What we want is the biaxial strain in the (001) plane at which BaCeNCl3 (Ima2) has a density of 3.963 g/cm³, give or take 0.010 g/cm³. To find it, we run PBE calculations in VASP. The runs available to us cover 0, +1.2, +2.4 and +3.6 %, and nothing in between.

The first run, at 0 %, gives 4.188 g/cm³. Here is the reasoning. The value is too high, and stretching a crystal usually lowers its density. Following that, we pick +1.2 % and get 4.125 g/cm³.

A straight line through the last two runs hits the target at about +4.3 %. The nearest available setting is +3.6 %, and there we get 3.899 g/cm³. A linear estimate from the last two runs points to about +2.9 %. Taking the nearest available setting, +2.4 %, we get 3.966 g/cm³. Here the result is inside the tolerance, and the search is done after four runs.